# Finding the thickness of a film with (111) faces that gives K2PdCl6 (Fm-3m) a target mean nearest-neighbour distance

Target: a mean nearest-neighbour distance of 2.589 Å for K2PdCl6 (Fm-3m), within 0.002 Å. Setting varied: thickness of a film with (111) faces. Each run is calculated with PBE in GPAW 26.7.0. Calculations can be performed at 5.7, 11.5, 17.2 and 23 Å only.

The initial run is made at 11.5 Å and gives 2.577 Å.

Too low, but a single run cannot show which way to move. The second run, at 17.2 Å, yields 2.586 Å.

The result moved toward the target but fell short, so the next run is at 23 Å, further on. It gives 2.590 Å.

The result matches the target 2.589 Å within the tolerance, so no further runs are needed.